We search 14 films that contain iron for one whose maximum atomic spin moment equals 2.98 μB within 0.07 μB. Each candidate requires a calculation with PBEsol, carried out in GPAW.

For each candidate, the mean nearest-neighbour distance has already been calculated. These values are collected in the following table.

| candidate | crystal structure | film | mean nearest-neighbour distance (Å) |
|---|---|---|---|
| FePt(110) | P4/mmm | 3.8 Å | 2.5649 |
| Fe2B(101) | I4/mcm | 4.8 Å | 2.0489 |
| KFeCl3(001) | Pnma | 21.3 Å | 2.5392 |
| FeCo(010) | Cmmm | 8.0 Å | 2.3868 |
| Fe2NiPt(110) | Pmmm | 8.5 Å | 2.4809 |
| MnFeCoPt(110) | P4mm | 8.0 Å | 2.4491 |
| In2Fe3Rh5(110) | – | 10 Å, In at the surface | 2.5489 |
| Fe2CoNi(110) | P4/mmm | 4.1 Å | 2.3569 |
| MnFeB2(010) | Pmc2_1 | 8.1 Å | 1.9223 |
| GaFe3(111) | Cu3Au type | 8.3 Å | 2.4949 |
| TiFeSb(110) | half-Heusler | 4.2 Å | 2.2002 |
| FeGe2(101) | I4/mcm | 9.4 Å | 2.4320 |
| NbFe2(10-10) | P6_3/mmc | 4.1 Å | 2.4360 |
| Fe3Si(110) | Fm-3m | 5.9 Å | 2.3908 |

Among films that contain iron, a larger mean nearest-neighbour distance has mostly been found together with a larger maximum atomic spin moment in earlier results. The search makes use of this. We begin with GaFe3(111), which gives 2.40 μB. The value is below the target, which points to a larger mean nearest-neighbour distance. Accordingly, FePt(110) (mean nearest-neighbour distance 2.5649 Å) is calculated and gives 3.02 μB. The result falls within the tolerance, and the search among the crystals stops here after two runs.